At which pressure does the mean nearest-neighbour distance of SrO (rock salt) reach 2.5138 Å, within 0.0040 Å? We answer this with rigid-ion Morse calculations in LAMMPS. Our setup supports runs at 0, 2, 4, 6 and 8 GPa only.

Starting at 0 GPa, the calculation gives 2.5727 Å. Because pressure usually brings the atoms closer together, a result that is too high points to 4 GPa as the next setting. That run gives 2.5329 Å. A straight line through the last two runs reaches the target at about 5.9 GPa. The nearest available setting is 6 GPa, which gives 2.5162 Å. The target of 2.5138 Å is met within the tolerance, so no further run is needed.

The table below lists all runs described above in the order in which they were made.

<table>
<tr><th>pressure (GPa)</th><th>mean nearest-neighbour distance (Å)</th></tr>
<tr><td>0</td><td>2.5727</td></tr>
<tr><td>4</td><td>2.5329</td></tr>
<tr><td>6</td><td>2.5162</td></tr>
</table>